The aim is to identify the biaxial strain in the (100) plane for which BaSr2Ti3O9 (P4/mmm) exhibits a density of 5.336 g/cm³ within 0.008 g/cm³. The calculations employ rigid-ion Morse as implemented in LAMMPS. The set of settings at which runs were possible comprises 0, +1, +2 and +3 % and no others.

An initial calculation at 0 % yields 5.391 g/cm³.

The current value is too high. As stretching a crystal usually lowers its density, the appropriate next setting is +1 %, for which the calculation returned 5.339 g/cm³.

This value lies within the tolerance, and the search therefore ends after two runs.